## Matching a set band gap across crystals of three elements

The question is which of 13 crystals of three elements has a band gap of 1.78 eV, within 0.20 eV. The band gap is calculated for one candidate at a time with LAK in VASP 6.6.1. Relaxation of the structures was done separately, with PBE. The mean atomic mass of each candidate is already known. The table lists it.

\begin{tabular}{lrr}
\hline
candidate & structure & mean atomic mass (u) \\
\hline
NbVC2 & P-6m2 & 42 \\
TiSiO4 & C2 & 23 \\
CaZn3O4 & Pm & 38 \\
SiGeO4 & P3 & 27 \\
CdPb3Se4 & R-3m & 131 \\
Na2LiF3 & P-3m1 & 18 \\
Nb3CN2 & Immm & 53 \\
TaNbP2 & P-6m2 & 84 \\
Y2InN3 & Immm & 56 \\
Nb3W4Mo & Cmm2 & 139 \\
OsBC & P6\_3mc & 71 \\
CsHg4As3 & P4/mmm & 145 \\
NbTl3Se4 & I-43m & 128 \\
\hline
\end{tabular}

The choice of candidate follows a rule for crystals of three elements. In earlier results, a higher mean atomic mass mostly came with a smaller band gap.

1. The search starts with NbVC2. The result is 0.00 eV.
2. The result falls short. Next comes Na2LiF3, with a lower mean atomic mass of 18 u. The calculation gives 7.21 eV.
3. The linear estimate from the last two results is a mean atomic mass of roughly 36 u. CaZn3O4, with 38 u, is the closest of those left, and its result is 1.88 eV.

With this result the search is complete after three runs. This crystal is the answer.